Among 12 crystals that contain tantalum, the task is to identify a crystal whose density equals 7.175 g/cm³ within 0.300 g/cm³. Each candidate in turn is calculated with PBEsol in SIESTA 5.4.2.

Each candidate's mean atomic mass is known from the outset and is listed below.

| candidate | structure | mean atomic mass (u) |
|---|---|---|
| LaYTa2O8 | P2 | 59.81 |
| TaAlO4 | Cmmm | 45.32 |
| TaNbAlMo3 | Cmm2 | 98.11 |
| Sr2TaAlO6 | R-3 | 47.92 |
| TaNbC | P3m1 | 95.29 |
| Sr2TaInO6 | C2/m | 56.70 |
| TiTaC | P-3m1 | 80.28 |
| Ta2V3CN4 | Cm | 58.28 |
| Ta3AlCo8 | C2/m | 86.77 |
| Ta2F | Fmmm | 126.97 |
| TiTaRe2 | P2/m | 150.31 |
| TaTe4 | P4/mcc | 138.27 |

Earlier results for crystals that contain tantalum indicate that a higher mean atomic mass mostly goes together with a higher density. The choice of candidates was based on this.

The search begins with TiTaRe2, for which the calculation gives 16.184 g/cm³.

The value exceeds the target, and the search therefore moves to a lower mean atomic mass. For TaAlO4, with a mean atomic mass of 45.32 u, the result is 7.279 g/cm³.

This crystal is therefore the one that was sought, found after two runs.